Identifying a candidate with the required Young's modulus among crystals of space group P3m1

Among 9 crystals of space group P3m1, one is sought whose Young's modulus equals 429.6 GPa to within 9.0 GPa. Calculations with MACE-MPA-0 in MACE are made for a single candidate at a time.

The volume per atom of each candidate is known from earlier calculations and is listed below.

| candidate | volume per atom (Å³) |
|---|---|
| LaGd3S6 | 24.94 |
| Cu4SeS3 | 18.76 |
| CoNiOsSi6 | 13.88 |
| Ba2SrZrSn2O9 | 14.65 |
| Zn2CuO3 | 12.25 |
| In2Co3Cu3Ag3Pd | 16.71 |
| TaMo7N8 | 10.13 |
| Zr3Ta3Al2C4 | 14.42 |
| VMnAsP | 13.84 |

The choice is guided by earlier results for crystals of space group P3m1, in which a larger volume per atom usually accompanies a lower Young's modulus.

The search starts with In2Co3Cu3Ag3Pd, which gives 76.5 GPa.

With the value below the target, a candidate with a smaller volume per atom is needed, and TaMo7N8 (10.13 Å³) gives 430.0 GPa.

That matches the target of 429.6 GPa to within tolerance, so this crystal is the one sought, found after two runs.